The question was at which thickness of a film with (001) faces the mean nearest-neighbour distance of YBi (rock salt) reaches 3.135 Å, within 0.002 Å. I answered it with MACE-MPA-0 calculations in MACE. Keep in mind that the calculations can only be done at 9.5, 12.7, 15.8 and 19 Å.

First I tried 15.8 Å and got 3.124 Å. Too low, but with only one run I couldn't tell which way to move. A second run at 9.5 Å gave 3.103 Å. On the other side, at 19 Å, the result was 3.134 Å, after the last step had gone the wrong way. That was close enough, so the search ended after three runs.